**TaGaP (P-62m) and strain along [0001] under uniaxial stress: a step-by-step search for a wanted volume per atom**

In this example we want to find the strain along [0001] under uniaxial stress at which the volume per atom of TaGaP (P-62m) comes to 15.42 Å³, within 0.01 Å³. We answer this with calculations using PBEsol in VASP 6.6.1. Only 0, +0.5, +1 and +1.5 % are available as settings for the runs, and any answer must be chosen from among them.

The first run is made at 0 % and gives a value of 15.39 Å³. With a value that is too low, we can use what physics tells us to pick the next setting. In this case stretching a crystal usually gives it more volume, which points toward +0.5 %, and that setting gives 15.42 Å³. That result is close enough to the target, 15.42 Å³, and the search ends after two runs.